This search asks which biaxial strain in the (0001) plane gives W4Se5S3 (P3m1) a mean nearest-neighbour distance of 2.458 Å, to within 0.002 Å. Each step is a GFN1-xTB calculation in tblite. Each candidate setting must come from this list: -3, -1.5, 0, +1.5 and +3 %.

The search opens at −3 % with a result of 2.453 Å. So far the result is too low, and physics points the way: stretching a crystal usually moves its atoms apart. The search therefore tries 0 % and obtains 2.470 Å. Drawing a straight line through the two latest points puts the target near −2.1 %. At −1.5 %, the nearest setting we can use, the value is 2.461 Å. The target of 2.458 Å lies between the results for −3 % and −1.5 %, two neighbouring settings, yet neither result falls within the tolerance. The closer one is −1.5 %, with 2.461 Å. A straight line between the two results reaches the target at about −2.1 %.